**The work function of films with (110) faces that contain tungsten and a search for a target value**

Here the question is which of 12 films with (110) faces that contain tungsten has a work function of 4.79 eV, within 0.03 eV. To answer it, I calculate the work function with PBEsol in Quantum ESPRESSO, one crystal at a time.

For each candidate, the mean nearest-neighbour distance is known from earlier calculations and is given here.

| candidate | crystal structure | film | mean nearest-neighbour distance (Å) |
|---|---|---|---|
| FeW3(110) | Fm-3m | 4.4 Å | 2.4907 |
| W5Mo2(110) | C2/m | 4.3 Å | 2.4841 |
| WMoN(110) | Imma | 4.5 Å | 1.9780 |
| Nb4WO5(110) | – | 10 Å, W at the surface | 1.9921 |
| Nb2W3(110) | C2/m | 12.8 Å | 2.6687 |
| WP2(110) | C2/m | 5.8 Å | 2.3648 |
| W3Mo2(110) | C2/m | 4.2 Å | 2.4687 |
| NbW4(110) | I4/mmm | 6.7 Å | 2.6758 |
| W6C5(110) | C2/m | 4.4 Å | 2.0161 |
| Al3Ir5W2(110) | – | 11 Å, W at the surface | 2.5773 |
| W(110) | bcc | 15.6 Å | 2.6956 |
| WMoSi4(110) | Cmme | 5.9 Å | 2.4235 |

I choose the next candidate using a trend from earlier results: in films with (110) faces that contain tungsten, a larger mean nearest-neighbour distance mostly comes with a larger work function.

For W5Mo2(110), the first crystal I calculate, the result is 4.60 eV. Since the value is too low, I choose a crystal with a larger mean nearest-neighbour distance, namely Nb2W3(110) at 2.6687 Å. Its result is 4.39 eV. The result for Nb2W3(110) moved away from the target, against the rule of thumb, so the mean nearest-neighbour distance is not all that counts. I carry on with the search. Since the value is too low, I choose a crystal with a larger mean nearest-neighbour distance, namely W(110) at 2.6956 Å. Its result is 4.88 eV. That is too high, so I turn to a crystal with a smaller mean nearest-neighbour distance: NbW4(110), whose mean nearest-neighbour distance is 2.6758 Å. It gives 4.81 eV. This candidate is the one I wanted, found after four runs.